### Looking through crystals that contain ruthenium for the right volume per atom

To find which of 11 crystals that contain ruthenium reaches a volume per atom of 12.74 Å³ (within 0.20 Å³), I calculated candidates one after the other using PBE in GPAW.

Here are the known values of the mean atomic mass for all the candidates.

\begin{tabular}{lrr}
\hline
candidate & structure & mean atomic mass (u) \\
\hline
Pt2Ru & CdI2 type & 163.74 \\
Ru3Si & Fm-3m & 82.82 \\
CoRu & Cmmm & 80.00 \\
MnRuAs & P-62m & 76.98 \\
Sr2HfRuO6 & I4/m & 55.08 \\
BaSr2Ru3O9 & P4/mmm & 50.65 \\
RhRu & C2/m & 101.99 \\
LaRu2P2 & I4/mmm & 80.60 \\
Ru4WMo3 & P-6m2 & 109.50 \\
BaCuRuAs2 & I-4m2 & 90.36 \\
TiTaAlRu & P4mm & 89.22 \\
\hline
\end{tabular}

To choose, I relied on what earlier results show for crystals that contain ruthenium: where the mean atomic mass is higher, the volume per atom is mostly larger too. First up was Ru3Si, with a result of 13.65 Å³. With the result too high, CoRu came next because of its lower mean atomic mass (80.00 u). It gave 12.95 Å³. Since the result was too high, I moved to a crystal with a lower mean atomic mass, MnRuAs (76.98 u), and got 14.82 Å³. The result for MnRuAs moved away from the target, against the rule of thumb, so the mean atomic mass is clearly not all that counts. With the result too high, Sr2HfRuO6 came next because of its lower mean atomic mass (55.08 u). It gave 13.19 Å³. That is too high, so the next candidate needed a lower mean atomic mass: BaSr2Ru3O9, with 50.65 u. It gave 12.71 Å³. This one fits, and the search ended after five runs.